We look for the share of S replaced by Te at which SrS (rock salt) has a band gap of 1.77 eV. A deviation of up to 0.03 eV is accepted. The calculations use PBEsol in VASP 6.6.1. The only settings that can be computed are 0, 25, 50, 75 and 100 %.

We begin with a run at 25 %. This gives 2.00 eV.

The value so far is too high. The direction of change is not yet known. A run at 75 % is made to find it. It gives 1.67 eV.

The last two runs define a straight line. That line meets the target at about 60 %. The next run is at the nearest available setting, 50 %, and gives 1.75 eV.

The result lies within the tolerance. The search took three runs in total.